# Biaxial strain in the (001) plane required for a target in-plane stress in MgZnCu (Imma)

For MgZnCu (Imma), the biaxial strain in the (001) plane is sought at which the in-plane stress equals 1.30 GPa to within 0.20 GPa. The runs are done with PET-MAD-S 1.6 in UPET. Runs are available only at -1.6, -0.8, +0.8 and +1.6 %.

The first run, at +1.6 %, gives 2.31 GPa.

So far the value was too high. The next setting, -0.8 %, lies on the side indicated by the fact that more stretching needs more tensile stress. Its result was -1.26 GPa.

By a straight line through the two latest values, the target lies at about +0.92 %. At +0.8 %, the nearest setting, the result is 1.21 GPa.

This is within the tolerance. The search ends after three runs.

The complete sequence of runs is given in the following table.

| strain (%) | in-plane stress (GPa) |
|---|---|
| 1.6 | 2.31 |
| -0.8 | -1.26 |
| 0.8 | 1.21 |